# Selection from crystals with the rock-salt structure by maximum zone-centre phonon frequency without LO shift

To identify which of 12 crystals with the rock-salt structure reaches a maximum zone-centre phonon frequency without LO shift of 415.9 cm⁻¹ within 10.0 cm⁻¹, the maximum zone-centre phonon frequency without LO shift is calculated candidate by candidate with LDA as implemented in SIESTA 5.4.2. The volume per atom of each candidate, known from earlier calculations, is listed in the following table.

```
candidate  volume per atom (Å³)
GeSn                      23.19
TaN                       10.28
InAs                      22.43
NaCl                      20.63
ScGe                      19.72
HfN                       11.12
ZnS                       15.59
AlAs                      17.99
BaS                       31.19
InBi                      29.27
YN                        14.07
HgS                       19.78
```

Earlier results for crystals with the rock-salt structure show that those with a larger volume per atom mostly have a lower maximum zone-centre phonon frequency without LO shift. This trend was used to guide the choice of candidates.

A value of 194.2 cm⁻¹ is found for the first candidate, AlAs.

The value is too low, and TaN, having a smaller volume per atom of 10.28 Å³, is therefore examined. It gives 415.2 cm⁻¹.

The target of 415.9 cm⁻¹ is reached within the tolerance, and the search was completed after two runs with this crystal.